Goal: find, among 12 crystals that contain oxygen, a crystal whose maximum zone-centre phonon frequency without LO shift is 787 cm⁻¹ give or take 30 cm⁻¹. Method: PBE+D3(BJ)-ATM, code: unnamed code, one crystal per run. For every candidate we already know the mean atomic mass. It is listed below.

```
candidate                  mean atomic mass (u)
GaPO4 (I-4)                                27.4
AlGaIn2O6 (P-6m2)                          42.2
SiO2 (P3_121)                              20.0
BaSnO3 (cubic perovskite)                  60.8
GeO2 (rutile)                              34.9
ZrSnO3 (R3m)                               51.6
As2O3 (P-3m1)                              39.6
TiO2 (P4_2/mnm)                            26.6
BPO4 (I-4)                                 17.6
Sb2O3 (P-3m1)                              58.3
La2O3 (P-3m1)                              65.2
KSrCO3F (P-6m2)                            29.4
```

Among crystals that contain oxygen, a higher mean atomic mass mostly goes with a lower maximum zone-centre phonon frequency without LO shift, according to earlier results. This tells us where to look first.

For GaPO4, the first candidate, the maximum zone-centre phonon frequency without LO shift is 1015 cm⁻¹. That is too high, so next we take a crystal with a higher mean atomic mass: AlGaIn2O6, whose mean atomic mass is 42.2 u. It gives 710 cm⁻¹. Drawing a straight line through the last two points, we expect the target near a mean atomic mass of 38.5 u. So we take As2O3 (39.6 u) and get 475 cm⁻¹. The result for As2O3 moved away from the target, against the rule of thumb, so the mean atomic mass is not all that counts. We carry on with the search. To bring the value up we choose a lower mean atomic mass: KSrCO3F has 29.4 u and gives 1406 cm⁻¹. A straight line through the last two results puts the target at a mean atomic mass of about 36.2 u. Of the candidates left, GeO2 comes nearest (34.9 u), and it gives 805 cm⁻¹. That meets the target of 787 cm⁻¹ within the tolerance, and the search stops here.